The target is a density of 1.63 g/cm³ for Ca (fcc), within 0.01 g/cm³. To find the pressure that gives it, runs with PET-MAD-S 1.6 in UPET were made. Calculations can only be run at 0, 0.5, 1 and 2 GPa.

A first run at 0 GPa results in 1.54 g/cm³. So far the value is too low. Since pressure raises the density, the next setting lies on the side that corrects this, and 0.5 GPa gives 1.59 g/cm³.

The last two runs, joined by a straight line, point to about 0.90 GPa. Taking the nearest setting, 1 GPa, gives 1.63 g/cm³. The target of 1.63 g/cm³ is met within the tolerance, and no further runs are needed.